### LaAgSO (P4/nmm): adjusting thickness of a film with (100) faces to reach a chosen ionisation energy

Goal: find the thickness of a film with (100) faces at which the ionisation energy of LaAgSO (P4/nmm) reaches 4.122 eV, within 0.010 eV. We run r2SCAN calculations in the unnamed plane-wave code. The setup allows runs at 4.1, 8.2, 12.3 and 16.4 Å and at no other settings.

At 16.4 Å the calculation returns 4.087 eV.
The value from the first run, at an end of the range, is too low. The search therefore continues on the remaining side with 12.3 Å, and the result is 4.093 eV.
The value moves toward the target but does not reach it, so we go further to 8.2 Å: 4.120 eV.
That is within the tolerance. The search takes three runs in total.

All runs so far appear here in order:

\begin{tabular}{lr}
\hline
thickness (Å) & ionisation energy (eV) \\
\hline
16.4 & 4.087 \\
12.3 & 4.093 \\
8.2 & 4.120 \\
\hline
\end{tabular}